## Searching over the strain along [11-20] under uniaxial stress for a target volume per atom in MgCd2AsP (P3m1)

We look for the strain along [11-20] under uniaxial stress that brings the volume per atom of MgCd2AsP (P3m1) to 21.460 Å³, with a tolerance of 0.010 Å³, using SCAN calculations in VASP 6.6.1. Calculations are possible at 0, +1.2, +2.4 and +3.6 %, but not at any setting in between.

At +1.2 %, the first calculation gives 21.264 Å³.

Our value is too low. It is known that stretching a crystal usually gives it more volume, so the search continues with +3.6 %. This gives 21.460 Å³.

This result is close enough to the target, so no further runs are needed.